Among 9 sheets that contain iodine, which one reaches an ionisation energy of 6.803 eV within 0.050 eV? The ionisation energy is calculated for a single candidate at a time, using LDA in CP2K. From earlier calculations, the band gap of each candidate is already known, and the table below lists these values.

| candidate | form | band gap (eV) |
|---|---|---|
| MnI2 | 3 layers | 0.93 |
| CdI2 | 2 layers | 2.25 |
| Bi2PICl2 | single layer | 1.07 |
| ZrI2 | single layer | 0.42 |
| InI3 | single layer | 1.67 |
| GeSnPI | single layer | 1.02 |
| LaIO | single layer | 3.78 |
| BiSbI6 | single layer | 2.24 |
| ZnHgI4 | single layer | 1.07 |

Previous results for sheets that contain iodine point to a simple trend, in which those with a larger band gap mostly also have a higher ionisation energy. The choice of candidates follows this trend. The first candidate is MnI2, and its ionisation energy comes out as 5.484 eV. To bring the result up, we choose CdI2, whose band gap is larger at 2.25 eV. The calculation gives 6.381 eV. The value is too low. LaIO has a larger band gap, namely 3.78 eV, so it comes next, giving 6.833 eV. Its value matches the target of 6.803 eV within the tolerance, so this is the crystal the search was meant to find.